The share of Y replaced by Lu at which YN (rock salt) attains a density of 8.58 g/cm³, within 0.30 g/cm³, is sought through calculations with PET-MAD-S 1.6 in UPET 0.3.1. The computed data cover only the settings 0, 25, 50 and 100 %.

The first run, at 100 %, gives 11.99 g/cm³. A value above the target at the outermost setting leaves settings on one side only. The next, 25 %, yields 7.17 g/cm³. A linear estimate places the target at about 47 %. The run at the nearest setting, 50 %, yields 8.67 g/cm³. The result matches the target of 8.58 g/cm³ within the tolerance, so the search ends after three runs.